The aim was to identify, among 11 point defects in crystals that contain niobium, a crystal whose change in volume per atom equals -0.80 % to within 0.20 %. Calculations at the rev-vdW-DF2 level were run with Quantum ESPRESSO for one candidate at a time. For each candidate, the distance to the site's neighbours was determined in earlier calculations. These values are listed in the following table.

```
candidate,crystal structure,defect,mean distance to neighbours (Å)
NbWSe3S,P3m1,16.7% As,2.5704
NbWTe2S2,P-6m2,25% P,2.4542
NbInTl4S6,Cm,16.7% P,2.4065
NbSnSe2S2,P3m1,"Ta-doped, cell of 24 atoms",2.5652
NbMoSe2S2,P-6m2,"Sb-doped, cell of 24 atoms",2.7081
NbW3SeS7,P3m1,14.3% Sb,2.9106
Nb2WMoS8,Pmm2,25% Bi,2.6672
NbWMo2Se8,P-6m2,"As-doped, cell of 36 atoms",2.5545
NbWSe4,P-3m1,"Ta-doped, cell of 36 atoms",2.5921
NbMoSe4,P-6m2,25% Sb,2.8324
NbW3Se6S2,P3m1,"Te-doped, cell of 36 atoms",2.7201
```

Since, for point defects in crystals that contain niobium, a larger distance to the site's neighbours has mostly been accompanied by a larger change in volume per atom in earlier results, candidates are chosen with this in view.

The calculations began with Sb-doped NbMoSe2S2, whose change in volume per atom came out as 3.57 %. Since the last result was too high, a candidate with a smaller distance to the site's neighbours was taken. For NbInTl4S6 with 16.7% P (2.4065 Å), -0.79 % was obtained. This crystal meets the tolerance and is recorded as the result of the search, which required two runs.